# Finding the strain along [1-100] under uniaxial stress that gives WMoSe2S2 (P-3m1) a chosen transverse strain

Our target is a transverse strain of -0.075 % for WMoSe2S2 (P-3m1), with a tolerance of 0.020 %. The setting we vary is the strain along [1-100] under uniaxial stress, and each run uses PBE+D3(BJ) in VASP 6.6.1. The workflow can run calculations only at -1, -0.5, +0.5 and +1 %.

We start at -0.5 % and obtain 0.087 %. The current value is too high. Since a crystal that is stretched in one direction usually shrinks across it, the next setting has to lie on the side that corrects this, which is +1 %. It gives -0.170 %.

A straight line through the last two runs reaches the target at about +0.45 %. The nearest setting available is +0.5 %, which gives -0.086 %. The result is within the tolerance, which ends the search.